# The pressure at which LiNbO2 (P6_3/mmc) reaches a given volume per atom

This part of the data set asks at which pressure the volume per atom of LiNbO2 (P6_3/mmc) reaches 9.055 Å³, within 0.040 Å³. The answer comes from calculations with PET-MAD-S 1.6 in UPET 0.3.1. Within this data set, results can only be looked up at 0, 4, 8 and 16 GPa.

A first run is made at 4 GPa. It gives 9.290 Å³. Because pressure lowers the volume per atom, a value that is too high tells us which side to search next. The next setting is 16 GPa, with a result of 8.691 Å³. A linear estimate from the last two runs gives about 8.7 GPa. The next run is therefore at 8 GPa, the nearest available setting, and the result is 9.060 Å³. This is within the tolerance, so the search ends at 8 GPa with 9.060 Å³, after three runs in total.